At what strain along [001] under uniaxial stress does the density of FeSi (P2_13) equal 6.424 g/cm³ to within 0.004 g/cm³? This is determined by PBE calculations in VASP 6.6.1. The set of permitted settings is restricted to -3, -2, -1 and 0 %.

Run 1: at -1 %, result 6.366 g/cm³.

Present result: too low. Relevant relation: stretching a crystal usually lowers its density. Next setting: -2 %. Result at -2 %: 6.395 g/cm³.

Assuming a straight line through the last two results, the target lies near -3.0 %. The run is made at the closest available setting, -3 %, and gives 6.424 g/cm³.

The result lies within the tolerance, so the search ends here.